Target: a maximum zone-centre phonon frequency without LO shift of 714.84 cm⁻¹, within 20.00 cm⁻¹. The candidates are 16 crystals that contain barium. Their maximum zone-centre phonon frequency without LO shift is calculated one by one with MACE-MPA-0 in MACE. For each candidate, the bulk modulus is known from previous calculations. The table collects these values.

```
candidate           bulk modulus (GPa)
BaSrH4 (P4/mmm)                  31.79
BaSrSb4O12 (P2/m)                85.27
PaBa2YO6 (Fm-3m)                117.64
Ba2TiPbO6 (Amm2)                 84.17
Ba2NbAsO6 (P4/mmm)              115.18
BaCuRuAs2 (I-4m2)                60.17
BaSrZrGeO6 (F-43m)              153.34
Ba3ZrHfO7 (I4mm)                122.75
Ba2SrBiP (P4/mmm)                29.90
BaSrZn2Ge2 (P-6m2)               42.98
Ba2YCu5S6 (C2/m)                 50.83
BaSrOsO4 (I4mm)                 117.25
BaCa3O4 (C2/m)                   82.37
Ba4TeSe3 (Pm-3m)                 35.40
Ba2TaAlO6 (Fm-3m)               160.09
Ba2HfTe4 (I4/mmm)                39.47
```

Among crystals that contain barium, a higher bulk modulus mostly goes with a higher maximum zone-centre phonon frequency without LO shift. Earlier results show this. The choice of candidate follows from it.

A first calculation for BaSrSb4O12 gives 664.12 cm⁻¹. The value falls short. A higher bulk modulus should help. Ba2NbAsO6 has 115.18 GPa and gives 608.31 cm⁻¹. The value for Ba2NbAsO6 lies further off than before. Other things besides the bulk modulus matter. The search proceeds. Since the result was too low, the search moved to Ba3ZrHfO7, a crystal with a higher bulk modulus of 122.75 GPa. Its value was 679.86 cm⁻¹. The result is below the target. So a crystal with a higher bulk modulus comes next: BaSrZrGeO6, at 153.34 GPa. It yields 719.37 cm⁻¹. That is the crystal looked for. No further candidates are needed.